The task is to find, among 9 crystals of space group P3m1 that contain sulfur, a crystal with a longitudinal speed of sound of 3.48 km/s, within 0.07 km/s. The longitudinal speed of sound is computed for one candidate after another, using PBEsol in VASP. For each candidate, the volume per atom is known from earlier work. We list them here.

| candidate | volume per atom (Å³) |
|---|---|
| MgHg2S3 | 24.5 |
| Mg2SeS | 24.3 |
| Cd2HgS3 | 25.0 |
| CdHgS2 | 25.2 |
| Cd2Hg2SeS3 | 26.0 |
| MgCdSeS | 25.3 |
| Cd3Hg3Se5S | 28.1 |
| MgZn2S3 | 20.3 |
| MgCd2S3 | 24.0 |

Among crystals of space group P3m1 that contain sulfur, a larger volume per atom mostly goes with a lower longitudinal speed of sound. This is known from earlier results. It helps us choose the next candidate. The first candidate is CdHgS2. Its longitudinal speed of sound comes out as 3.65 km/s. That value is too high. A larger volume per atom should help, so we try MgCdSeS (25.3 Å³). The result is 4.29 km/s. The rule of thumb fails for MgCdSeS. Its result lies further from the target. The volume per atom is only a rough guide, and we continue. We are above the target. We therefore move to a larger volume per atom. The candidate Cd3Hg3Se5S has 28.1 Å³ and gives 3.27 km/s. This is too low. So we choose a crystal with a smaller volume per atom: Cd2Hg2SeS3, with 26.0 Å³. It gives 3.52 km/s. That is close enough to 3.48 km/s. This crystal is our answer.